The share of Pt replaced by Pd at which the lattice parameter c of Pt2Ge (P-62m) reaches 3.6383 Å, within 0.0010 Å, was determined by calculations with MACE-MPA-0 in MACE. Runs can only be carried out at the following settings: 0, 5.56, 8.33 and 16.67 %.

A value of 3.6489 Å was obtained from the first run, at 5.56 %.

Too high a value was obtained, and one run does not show which way to go. A second run at 8.33 % gave 3.6453 Å.

A straight line through the last two results gives about 13.7 % for the target. The nearest available setting is 16.67 %, which gave 3.6383 Å.

The target of 3.6383 Å is met within the tolerance, so no further runs were needed.